Screening crystals with the rock-salt structure for a given volume per atom

Which of the 11 crystals with the rock-salt structure has a volume per atom of 18.042 Å³, to within 0.800 Å³? Calculations with PBEsol in CP2K 2026.2 answer this, taking one candidate at a time. The mean atomic mass of each candidate is already known and is listed below.

```
candidate  mean atomic mass (u)
CaO                        28.0
MoN                        55.0
PbSe                      143.1
TaGe                      126.8
InC                        63.4
TiN                        30.9
GeTe                      100.1
GeS                        52.3
LuBi                      192.0
NbAs                       83.9
TiAs                       61.4
```

Earlier results for crystals with the rock-salt structure show that those with a higher mean atomic mass mostly have a larger volume per atom. This guides the choice of the next candidate. The first run, on PbSe, yields 29.535 Å³. The result exceeds the target. The next candidate has a lower mean atomic mass: TiAs (61.4 u), giving 17.074 Å³. A straight line through the last two results puts the target at a mean atomic mass of about 67.7 u. Of the crystals left, InC comes nearest, with 63.4 u, and gives 13.773 Å³. Contrary to the guide, InC moves the result away from the target. The mean atomic mass is therefore not the only factor, and the search goes on. Since the value lies below the target, NbAs is chosen for its higher mean atomic mass of 83.9 u. It yields 18.086 Å³. The tolerance is met, and this crystal is the one looked for. The search took four runs.